### Which value of the biaxial strain in the (10-10) plane brings NiPd (WC type) to the wanted mean nearest-neighbour distance

I wanted to find the biaxial strain in the (10-10) plane at which NiPd (WC type) has a mean nearest-neighbour distance of 2.662 Å (tolerance 0.002 Å), so I ran SevenNet with SevenNet-l3i5 at several settings. I can't choose the setting freely. The runs can be done at 0, +0.75, +1.5 and +2.25 % and at no other values.

Starting at +0.75 %, I got a value of 2.638 Å.

The last result was too low, and since stretching a crystal usually moves its atoms apart, +2.25 % was the sensible next setting. That run gave 2.662 Å. That falls within the tolerance, so I did not need further runs. It took two runs in all.